Goal: a volume per atom of 12.836 Å³ for TiSnPb2O6 (I4mm), within 0.010 Å³, by choosing the strain along [100] under uniaxial stress. Method: PBEsol, run in VASP. Only the settings -2, -1, 0, +1 and +2 % are open to us.

The search starts at 0 %, which gives 12.936 Å³.

So far the value is too high. We know that stretching a crystal usually gives it more volume. The search therefore moves to -2 %. The result is 12.835 Å³.

The target was 12.836 Å³. This result lies within the tolerance, so we stop after two runs.

An interpolation between runs places exactly 12.836 Å³ at about -1.98 %.